Target: a formation energy of −2.1834 eV/atom, within 0.1000 eV/atom, among 14 crystals of space group R3. Method: MACE-MPA-0 in MACE, one candidate per run. For each candidate, the table lists the mean nearest-neighbour distance obtained in earlier calculations.

```
candidate    mean nearest-neighbour distance (Å)
TaNbAg2O6                                   2.04
Ni4SiGe3                                    2.41
Y3AlO6                                      2.05
Pd4Te7Se                                    2.74
In3BiO6                                     2.19
Mn3FeSi4                                    2.28
Al4Pt3Rh                                    2.57
Zn2SiSnO6                                   1.88
Ni3Si4Ge                                    2.45
Sc2Al5InO12                                 1.92
Mn3MoGe4                                    2.45
Mg2TiGeSe6                                  2.52
LiAlSn2O6                                   1.99
TiAlBi2O6                                   2.03
```

For crystals of space group R3, earlier results suggest that the mean nearest-neighbour distance and the formation energy mostly rise together. Candidates with a larger mean nearest-neighbour distance are therefore expected to have a higher formation energy.

1. Candidate 1 is TaNbAg2O6, giving −2.0408 eV/atom.
2. Because the last result exceeds the target, LiAlSn2O6 is taken next for its smaller mean nearest-neighbour distance of 1.99 Å. Its result is −2.1426 eV/atom.

The deviation is within the tolerance. The crystal sought has therefore been found after two runs.